Calculations with PBE, performed in VASP, are used to locate the share of Ga replaced by Al at which GaP (wurtzite) has a refractive index of 2.92, within 0.01. Calculations are available only at the following settings: 33.3, 66.7, 83.3 and 100 %.

An initial run is made at 66.7 %, and it gives 2.98.

Because the value is above the target and its trend is not yet known, the next run is placed at 100 %. It gives 2.86.

Drawing a straight line through the last two points places the target near 83 %. The run is made at 83.3 %, the nearest possible setting, and returns 2.92.

With this result inside the tolerance, the search is complete after three runs.

For reference, all of the runs discussed so far are collected in the following table, in the sequence in which they were made.

<table>
<tr><th>share replaced (%)</th><th>long-wavelength refractive index</th></tr>
<tr><td>66.7</td><td>2.98</td></tr>
<tr><td>100</td><td>2.86</td></tr>
<tr><td>83.3</td><td>2.92</td></tr>
</table>